Which strain along [0001] under uniaxial stress gives ScCuS2 (P3m1) the volume per atom we want

Goal: find the strain along [0001] under uniaxial stress at which the volume per atom of ScCuS2 (P3m1) is 18.124 Å³, give or take 0.010 Å³. The calculations are done with rev-vdW-DF2 in CP2K. The available settings are -0.8, 0, +0.8 and +1.6 %, and no others can be run.

Our first run is at +1.6 %, with a result of 18.263 Å³.

Running 0 % next gives 18.125 Å³. The choice of side comes from the fact that stretching a crystal usually gives it more volume, and the value before it was too high. That lands within the tolerance, so we are done after two runs.